Among 11 crystals of space group I-42m, we search for one whose formation energy equals -2.773 eV/atom to within 0.100 eV/atom. Each candidate is calculated in turn with MACE-MPA-0 in MACE 0.3.16. Earlier calculations give the volume per atom of each candidate, as listed in the following table.

| candidate | volume per atom (Å³) |
|---|---|
| BaHfAl2O6 | 11.113 |
| KHf2SbO6 | 13.631 |
| HfSn3Se8 | 26.162 |
| CsYSn2O6 | 14.010 |
| SrHfAl2O6 | 10.406 |
| CaHfAl2O6 | 10.018 |
| Zn2AlCuTe4 | 29.131 |
| Ta3GeO8 | 11.627 |
| ZrTi2GeO8 | 10.645 |
| ZrHf2TiO8 | 11.223 |
| NbGa4Fe2WGe4 | 15.882 |

For crystals of space group I-42m, earlier results indicate that the formation energy is mostly higher where the volume per atom is larger. This relation helps in choosing which candidate to try.

1. We begin with NbGa4Fe2WGe4, for which the calculation gives -0.055 eV/atom.
2. Being above the target, this result leads us to CaHfAl2O6, which has a smaller volume per atom of 10.018 Å³. The calculation returns -3.194 eV/atom.
3. The last two results, joined by a straight line, point to a volume per atom of about 10.804 Å³. We take ZrTi2GeO8, whose volume per atom of 10.645 Å³ is closest, and obtain -2.854 eV/atom.

The value for ZrTi2GeO8, -2.854 eV/atom, lies close enough to -2.773 eV/atom, which concludes the search after three runs.